Tuning the minimum direct gap of ScVAs2Br2 (Pm) by strain along [010] under uniaxial stress

Which strain along [010] under uniaxial stress gives ScVAs2Br2 (Pm) a minimum direct gap of 1.081 eV, within 0.005 eV? Runs with G0W0@PBE in VASP settle it. The calculations use structures relaxed previously with PBE+D3(BJ). The available settings are 0, +0.5, +1 and +1.5 %, and no others.

At 0 %, the first result is 1.011 eV.

With the starting setting at one end of the range giving too low a value, all remaining candidates lie on one side. Running +1 % gives 1.081 eV. That meets the target 1.081 eV within the tolerance. Search complete after two runs.